**Matching a prescribed density within a set of crystals of the CdI2 type**

Calculations with PBE in VASP 6.6.1 are used, one candidate at a time, to find which of 11 crystals of the CdI2 type has a density of 11.2 g/cm³ to within 0.4 g/cm³.

For all candidates, the known mean atomic mass is given in the following table.

| candidate | mean atomic mass (u) |
|---|---|
| SrSi2 | 47.9 |
| Co2Rh | 73.6 |
| Fe2Ni | 56.8 |
| Cu2Hg | 109.2 |
| Ti2O | 37.2 |
| Al2In | 56.3 |
| BaSi2 | 64.5 |
| Na2F | 21.7 |
| MgSi2 | 26.8 |
| PtBi2 | 204.3 |
| CaSi2 | 32.1 |

Among crystals of the CdI2 type, a higher mean atomic mass has mostly gone with a higher density in earlier results, and the choice of candidates follows this.

For CaSi2, the first candidate, the density comes out as 2.5 g/cm³. Next comes Cu2Hg, chosen for its higher mean atomic mass of 109.2 u because the last result was too low, and it yields 11.4 g/cm³. Here the tolerance is met, and this crystal is the one that was looked for.